# Screening of crystals of space group R3m for a set minimum direct gap

Among 14 crystals of space group R3m, a crystal with a minimum direct gap of 4.80 eV, within 0.20 eV, is sought. Each minimum direct gap comes from an LDA calculation in GPAW, done one candidate after another. Before these calculations, all structures were relaxed with PBEsol. Known values of mean atomic mass for all candidates are as follows.

```
candidate	mean atomic mass (u)
MgAl2O4	20.3
ZnHgS2	82.5
Mg2AsI	62.6
Tl3AsS3	112.0
Tl3SbSe3	138.8
LiCNO	12.2
KCNO	20.3
CuSbS2	62.4
Al2SbP	51.7
CsS3Cl	52.9
GeSe	75.8
Si3Ge	39.2
GaInCdO4	51.6
CsClO3	43.3
```

Guiding the choice here is a trend from earlier results for crystals of space group R3m, in which a higher mean atomic mass mostly comes with a smaller minimum direct gap.

The first candidate is Tl3SbSe3, with a minimum direct gap of 0.78 eV. Since the result is too low, Mg2AsI is chosen for its lower mean atomic mass (62.6 u). It gives 0.49 eV. Against the rule of thumb, Mg2AsI lies further from the target, which shows that mean atomic mass alone does not decide. The search continues. MgAl2O4 follows, as its mean atomic mass of 20.3 u is lower and the last result was too low. The result is 4.55 eV. LiCNO follows, as its mean atomic mass of 12.2 u is lower and the last result was too low. The result is 4.68 eV. That value lies within the tolerance, and the search among crystals ends here after four runs.